**Matching a set transverse speed of sound within a group of crystals of 5 elements**

The task is to find a crystal among 12 crystals of 5 elements whose transverse speed of sound is 2.75 km/s. A deviation of 0.05 km/s is allowed. We calculate one candidate after another with GFN1-xTB in tblite.

For each candidate, the mean nearest-neighbour distance is already known from previous calculations. The table collects them.

| candidate | mean nearest-neighbour distance (Å) |
|---|---|
| HfTiV2C2N2 (P4/mmm) | 1.9497 |
| AlGa2In2AsP4 (Cm) | 2.4255 |
| Al2Ga2InAsP4 (Cm) | 2.4009 |
| Al2Ga5InSb2P6 (Fmm2) | 2.4509 |
| Al2Ga3InAs5P (Cm) | 2.4271 |
| ScAl4Ga2InP8 (Pm) | 2.3833 |
| AlGa2In3As3P3 (P31m) | 2.4521 |
| Al2Ga2SbAs2P (Ama2) | 2.4307 |
| Al4GaInB2P8 (Pm) | 2.2471 |
| AlGa3In2As3P3 (Cm) | 2.4346 |
| ScAlGa2In4N8 (C2) | 1.9963 |
| AlGa3InAs3P2 (Cm) | 2.4274 |

We know something about crystals of 5 elements from earlier results. When their mean nearest-neighbour distance rises, their transverse speed of sound mostly falls. So a candidate with a larger mean nearest-neighbour distance likely has a lower transverse speed of sound.

The first calculation is for AlGa2In3As3P3. It gives 2.32 km/s. This is too low. So we pick a crystal with a smaller mean nearest-neighbour distance: ScAl4Ga2InP8, with 2.3833 Å. It gives 2.93 km/s. By a straight line through the last two results, we need a mean nearest-neighbour distance of about 2.4036 Å. Al2Ga2InAsP4 has 2.4009 Å, the nearest value left. Its result is 3.05 km/s. The result for Al2Ga2InAsP4 moved away from the target. This goes against the rule of thumb. So the mean nearest-neighbour distance is not all that counts. We continue the search. We are above the target. Next is Al2Ga5InSb2P6, with a larger mean nearest-neighbour distance of 2.4509 Å. Its result is 2.76 km/s. This crystal meets the tolerance. The search ends after four runs.